## Selecting by elastic constant C11 from a set of crystals that contain scandium

The task is to find, among 10 crystals that contain scandium, one whose elastic constant C11 is 387 GPa to within 9 GPa. Each candidate is calculated in turn with PBE in VASP 6.6.1.

The table below lists the volume per atom for each candidate, taken from earlier calculations.

\begin{tabular}{lrr}
\hline
candidate & structure & volume per atom (Å³) \\
\hline
LaScAl2O6 & P-3m1 & 12.12 \\
Sc3GaN4 & R-3m & 11.09 \\
YSc2AlN4 & P4/mmm & 11.85 \\
ScAlAs2 & P3m1 & 26.24 \\
ScGa3 & Cu3Au type & 17.53 \\
ScInN2 & P-3m1 & 12.28 \\
ScZnInO4 & R3m & 13.09 \\
ScPt3 & Cu3Au type & 16.07 \\
Y2ScAlN4 & R3m & 12.36 \\
Sc2PBr3 & P4/mmm & 25.68 \\
\hline
\end{tabular}

For crystals that contain scandium, earlier results suggest that the elastic constant C11 tends to be lower when the volume per atom is larger. We let this guide the search. We start with Y2ScAlN4. The calculation gives 319 GPa. Too low. We therefore choose Sc3GaN4, whose volume per atom is smaller (11.09 Å³), and find 393 GPa. This crystal meets the requirement, and we stop here after two runs.